**The mean nearest-neighbour distance of NiSi (Pmmn) as a function of pressure, with a search for a target value**

At which pressure does the mean nearest-neighbour distance of NiSi (Pmmn) reach 2.327 Å, within 0.001 Å? I answer this with PBE calculations in VASP 6.6.1. Runs were possible only at 0, 4, 8 and 12 GPa, so the answer is limited to these settings.

The first run, at 0 GPa, gives 2.356 Å.
Because pressure usually brings the atoms closer together and the current value is too high, the next setting to try is 8 GPa. It gives 2.336 Å.
The last two runs, joined by a straight line, point to about 11.6 GPa. I take 12 GPa as the nearest setting and obtain 2.327 Å.
This falls within the tolerance, so I ended the search.

The table below lists all runs described above, in the order I made them.

| pressure (GPa) | mean nearest-neighbour distance (Å) |
|---|---|
| 0 | 2.356 |
| 8 | 2.336 |
| 12 | 2.327 |